Calculations with PBE+D3 in CP2K determine the thickness of a film with (001) faces at which KF (rock salt) has an electron affinity of 0.60 eV, to within 0.01 eV. The available settings are limited to 5.4, 8.1, 10.8 and 13.5 Å.

Starting at 8.1 Å, the calculation gives 0.68 eV. This is above the target. To find which way to go, a second run follows at 10.8 Å. It gives 0.63 eV. Not far enough yet. Continuing in the same direction to 13.5 Å: 0.60 eV. This meets the target of 0.60 eV within tolerance, so no further runs are needed.